# Selecting among crystals of space group P4/mmm that contain tungsten by their transverse speeds of sound

The aim is to find, among 12 crystals of space group P4/mmm that contain tungsten, one with a transverse speed of sound of 2.528 km/s to within 0.070 km/s. I compute the transverse speed of sound for one candidate at a time using PET-MAD-S 1.6 in UPET. For each candidate, earlier calculations provide the volume per atom, which I list below.

```
candidate  volume per atom (Å³)
WMoO6                      13.6
Ti3Al2W                    16.1
CsWN2F                     14.4
CuIr2W                     14.0
ReWO6                      13.4
CuPt2W                     14.5
NbAl6W                     15.2
KWN2F                      13.2
HfWC2                      11.1
AgIr2W                     15.4
NbW3                       16.4
RbWN2F                     13.6
```

Among crystals of space group P4/mmm that contain tungsten, a larger volume per atom has mostly gone with a lower transverse speed of sound in earlier results, and I rely on this to choose among the candidates. RbWN2F is calculated first and gives 3.841 km/s. The result exceeds the target. I therefore choose Ti3Al2W, whose volume per atom is larger at 16.1 Å³, and obtain 2.961 km/s. Since the value is too high, the next candidate should have a larger volume per atom. I take NbW3 (16.4 Å³), which yields 2.512 km/s. The value agrees with 2.528 km/s within the tolerance, so this crystal is the answer to the search.